At which biaxial strain in the (001) plane does the volume per atom of Cu2O (Pn-3m) reach 12.902 Å³? We allow a tolerance of 0.001 Å³ and find the answer with r2SCAN calculations in VASP 6.6.1. It helps to know from the start that runs are possible only at -1.2, 0, +1.2 and +2.4 % and at no setting in between.

The search starts at 0 %, where the result is 12.864 Å³.

At this point the result is too low. Here a basic fact helps us: stretching a crystal usually gives it more volume. Following it, we choose +1.2 % for the next run and obtain 12.899 Å³.

That step helped, but the target is still ahead. We continue in the same direction to +2.4 %, which gives 12.902 Å³.

That result lies within the tolerance, and we can stop here. The search took three runs.